The question addressed here is at which pressure the density of WMoTe3Se (P3m1) comes to 8.71 g/cm³, allowing a deviation of 0.03 g/cm³. Calculations with rev-vdW-DF2, run in VASP, are used to answer it. Runs can be carried out at 0, 1, 2 and 3 GPa and at no other settings.

A first calculation at 0 GPa returns 8.52 g/cm³.

The value so far was too low, and since pressure raises the density, the search moved to 1 GPa, which gave 8.72 g/cm³. This is within the tolerance of the target, so the search ended here after two runs.